### Adjustment of the elastic constant C12 of CoSi (P2_13) by variation of the pressure

Sought is the pressure at which CoSi (P2_13) has an elastic constant C12 of 166 GPa (within 1 GPa). Calculations with PBEsol in VASP are used for this. Runs can be performed at the following settings only: 0, 1.5, 3 and 4.5 GPa.

A starting run at 0 GPa yields 159 GPa. Too low a value was returned by the first run, made at an extreme setting. This left settings on a single side, of which 1.5 GPa was taken next. It gave 164 GPa. The last step went the right way but not far enough, so 3 GPa is tried next. It gives 169 GPa. No available setting gives a result within the tolerance. The target of 166 GPa lies between the results for the neighbouring settings 1.5 GPa and 3 GPa, but neither result is close enough. The closest is 1.5 GPa, with 164 GPa. A straight line between the two results reaches 166 GPa at about 2.1 GPa.